NiSi (Pnma): the pressure that gives a chosen density

For NiSi (Pnma), the pressure is sought at which the density equals 6.171 g/cm³ to within 0.020 g/cm³. The runs use PBEsol in SIESTA 5.4.2. Calculations can be done at 0, 2.5, 5 and 10 GPa and at no other setting.

Starting at 0 GPa, the result is 6.082 g/cm³. It is known that pressure raises the density. With the current value too low, the search continues at 5 GPa, which yields 6.248 g/cm³. The last two runs, joined by a straight line, point to about 2.7 GPa. At 2.5 GPa, the nearest setting available, the result is 6.169 g/cm³. This agrees with 6.171 g/cm³ to within the tolerance, and the search is complete.

For reference, the runs are listed below in the sequence in which they were performed.

\begin{tabular}{lr}
\hline
pressure (GPa) & density (g/cm³) \\
\hline
0 & 6.082 \\
5 & 6.248 \\
2.5 & 6.169 \\
\hline
\end{tabular}